The effective electron mass of crystals that contain germanium: a targeted search

The question addressed here is which of 8 crystals that contain germanium reaches an effective electron mass of 0.30 mₑ, allowing a deviation of 0.01 mₑ. Candidates were calculated singly with PBE+D3 in SIESTA. All calculations start from structures relaxed with PBEsol. For each candidate, the band gap has already been calculated. These values are collected below.

```json
[
  {"candidate": "Si2GeSn3N8", "structure": "Pm", "band gap (eV)": 1.318},
  {"candidate": "Ge3SnO8", "structure": "Immm", "band gap (eV)": 0.984},
  {"candidate": "Li2ZnGeO4", "structure": "C2/m", "band gap (eV)": 2.642},
  {"candidate": "Ge2SiN4", "structure": "P2_1/m", "band gap (eV)": 2.816},
  {"candidate": "SiGe2SnO8", "structure": "Immm", "band gap (eV)": 1.764},
  {"candidate": "Mg2SiGeN4", "structure": "P2_1", "band gap (eV)": 3.518},
  {"candidate": "Ga4GeO8", "structure": "C2/m", "band gap (eV)": 2.218},
  {"candidate": "In2SiGeO7", "structure": "Cm", "band gap (eV)": 2.408}
]
```

For crystals that contain germanium, earlier results indicate that the effective electron mass is mostly larger where the band gap is larger. The choice of candidates follows this tendency.

The value obtained for Ga4GeO8, the starting candidate, is 0.26 mₑ. The value lies below the target. Li2ZnGeO4, whose band gap is larger at 2.642 eV, is therefore calculated next and gives 0.40 mₑ. Linear estimate from the last two results: a band gap of about 2.339 eV. The closest remaining candidate is In2SiGeO7, at 2.408 eV. It gives 0.29 mₑ. This is the crystal that was looked for, and the search concludes after three runs.